Which of the crystals of space group Pmmn has the wanted formation energy

Goal: find, among 11 crystals of space group Pmmn, a crystal whose formation energy is -0.455 eV/atom within 0.030 eV/atom. Calculations use PBEsol in GPAW 26.7.0, one candidate at a time. From earlier runs, the mean nearest-neighbour distance of each candidate is as follows.

```
candidate  mean nearest-neighbour distance (Å)
Ag3Sn                                   2.9185
ZrTaSi2                                 2.6210
Pb2SeS                                  2.9617
SrCu2O3                                 2.0121
LiAgAsCl                                2.4851
GaPt2Bi                                 2.6099
Cs3AuGe4                                2.9494
Fe2TeSe                                 2.4849
HfNb3Ge4                                2.6452
LiAuAsCl                                2.4924
LiCuAsCl                                2.3688
```

Within crystals of space group Pmmn, earlier results mostly pair a larger mean nearest-neighbour distance with a higher formation energy. The selection follows this. Starting with Ag3Sn, the result is -0.051 eV/atom. The result lies above the target, so the search moves to a smaller mean nearest-neighbour distance. GaPt2Bi, at 2.6099 Å, gives -0.433 eV/atom. This is the crystal we were looking for, so the search stops here.